Exercise: at which strain along [001] under uniaxial stress does the mean nearest-neighbour distance of MnCo4Ni3 (P-4m2) reach 2.4743 Å, within 0.0010 Å? Calculations with PBE in Quantum ESPRESSO 7.5 answer this. The available settings are limited to -2, -1, 0, +1 and +2 %.

Run 1, at 0 %, gives 2.4783 Å. The value is too high. We know that stretching a crystal usually moves its atoms apart, so −2 % is the setting to try, and it yields 2.4704 Å.

The last two runs, joined by a straight line, meet the target at about −1.0 %. At −1 %, the nearest setting, the result is 2.4765 Å. Neither −2 % nor −1 % is within the tolerance, although 2.4743 Å lies between their results. Of the two, −1 % is closer, with 2.4765 Å. Straight-line interpolation puts the target at about −1.4 %.